The strain normal to the plane of GeSb4Te7 (P-3m1) depends on the biaxial strain in the (0001) plane. Target: 2.56 %, tolerance 0.30 %. Each run is an rVV10 calculation in VASP. Runs are possible at -2.4, -1.2, +1.2 and +2.4 % only.

The first run is at +1.2 %. It gives -1.31 %.

The value so far is too low. Since a crystal that is stretched in a plane usually gets thinner across it, the next setting is -2.4 %. It gives 2.61 %.

The result is close enough to 2.56 %. The search ends here, after two runs.